**Finding the biaxial strain in its plane at which NbIBrO (single layer) reaches a target band gap**

I looked for the biaxial strain in its plane that brings the band gap of NbIBrO (single layer) to 1.98 eV, within 0.01 eV, using HSE06@PBE in GPAW 26.7.0 and trying one setting after another. The crystal structures themselves had been relaxed beforehand with PBE. Bear in mind that the calculations can be set up at -1.5, 0, +1.5 and +3 % and at no other settings.

To begin with I tried 0 %, which gave 1.80 eV. The value was too low. A single run says nothing about the direction, so the second run went to +3 %, where the result was 1.98 eV. Since this lies within the tolerance, the search was complete after two runs.